# On the share of Al replaced by Ga required for a given mean nearest-neighbour distance of Al5InAs5P (Cm)

The question considered here is which share of Al replaced by Ga gives Al5InAs5P (Cm) a mean nearest-neighbour distance of 2.4434 Å, to within 0.0030 Å. It is answered with GFN1-xTB calculations carried out in tblite. The set of settings at which calculations were possible is limited to 0, 40, 60, 80 and 100 %.

The starting point is 0 %, for which the calculation returns 2.4019 Å. A value that is too low at an extreme setting leaves only one direction open. Accordingly, 60 % was examined next, and it gave 2.4271 Å.

Drawing a straight line through the two most recent results suggests about 99 %. The run is therefore made at 100 %, the nearest available setting, and yields 2.4660 Å. A straight line through the last two results reaches the target at about 77 %. The nearest available setting is 80 %, which gives 2.4442 Å. With this result inside the tolerance, the search is complete after four runs.

The runs described above are collected in the following table, in the order in which they were carried out.

```json
[
  {"share replaced (%)": 0, "mean nearest-neighbour distance (Å)": 2.4019},
  {"share replaced (%)": 60, "mean nearest-neighbour distance (Å)": 2.4271},
  {"share replaced (%)": 100, "mean nearest-neighbour distance (Å)": 2.4660},
  {"share replaced (%)": 80, "mean nearest-neighbour distance (Å)": 2.4442}
]
```